Finding the biaxial strain in the (001) plane that gives La2Al3In (Pmm2) a target in-plane stress

For La2Al3In (Pmm2), the biaxial strain in the (001) plane is varied until the in-plane stress reaches 0.887 GPa within 0.200 GPa. All runs use PET-OMAD-S in UPET 0.3.1. The workflow accepts -2, -1, +1 and +2 % as settings and no others.

The initial run is made at +2 % and gives 1.737 GPa. The current value is too high. Since more stretching needs more tensile stress, the next run uses -1 %, which gives -1.024 GPa. Drawing a straight line through the last two results puts the target near +1.1 %. The next run uses +1 % and gives 0.905 GPa. This is within the tolerance of the target, and the search ends after three runs.